# Adjustment of pressure for a prescribed Drude plasma energy of W (bcc)

Calculations with PBEsol in the unnamed code were used to determine the pressure at which the Drude plasma energy of W (bcc) reaches 8.03 eV, within 0.01 eV. No settings other than 0, 2, 4 and 6 GPa were considered in the calculations.

First, a run at 0 GPa is performed, giving 7.82 eV.

A value that was too low was obtained in the first run, which used one of the two extreme settings. The remaining candidates all lay on one side, and 2 GPa was taken next. The result was 7.89 eV.

A linear estimate through the last two results gives about 6.0 GPa. The closest available setting, 6 GPa, is used next and yields 8.03 eV.

This value lies within the tolerance, so the search was concluded after three runs.

A complete record of the runs, arranged in the order in which they were made, is given in the table below.

```
pressure (GPa)  Drude plasma energy (eV)
0                                   7.82
2                                   7.89
6                                   8.03
```